Share of S replaced by Se as a handle on the band gap of BiSCl (Pnma)

At which share of S replaced by Se does the band gap of BiSCl (Pnma) reach 1.500 eV, to within 0.005 eV? We answer this with vdW-DF-C09 calculations in SIESTA 5.4.2. We can run the calculations at 0, 25, 75 and 100 %, and at no other settings.

The search begins with a run at 75 %, which gives 1.563 eV. The result lies too high. A single run shows no direction, so we add one at 25 %, giving 1.574 eV. That moved away from the target. We go to the other side instead, to 100 %, and get 1.502 eV. That is within the tolerance, which ends the search after three runs.